Adjusting biaxial strain in the (001) plane to reach a target mean nearest-neighbour distance in BAs (zinc blende)

At which biaxial strain in the (001) plane does BAs (zinc blende) have a mean nearest-neighbour distance of 2.083 Å, to within 0.002 Å? Calculations with PBE in GPAW are used to answer this. We can run the calculations at 0, +1, +2 and +3 %, and at no other settings.

Starting at +3 %, the calculation gives 2.116 Å. Our value at this stage is too high, and stretching a crystal usually moves its atoms apart. The next setting is therefore +1 %, with a result of 2.095 Å.

From the last two runs, a straight line puts the target at about -0.1 %. Closest to that is 0 %, with a result of 2.084 Å. Being within the tolerance, this result concludes the search.

In the table that follows, each run described so far is listed in the order in which it was made.

```
strain (%)  mean nearest-neighbour distance (Å)
3                                         2.116
1                                         2.095
0                                         2.084
```